You want to know what strain along [010] under uniaxial stress brings the effective hole mass of W4TeSe4S3 (Cm) to 0.864 mₑ, give or take 0.004 mₑ. I find out with r2SCAN+D3(BJ) in VASP. Keep in mind that the setup allows -1.6, -0.8, 0, +0.8 and +1.6 % and nothing else.

At -1.6 %, the first run comes out at 0.889 mₑ. The first run was made at an extreme of the available settings, and the value obtained was too high. Only the settings on one side therefore remain, and -0.8 % is taken next. It gives 0.865 mₑ. This meets the target 0.864 mₑ within the tolerance, so no further runs are needed.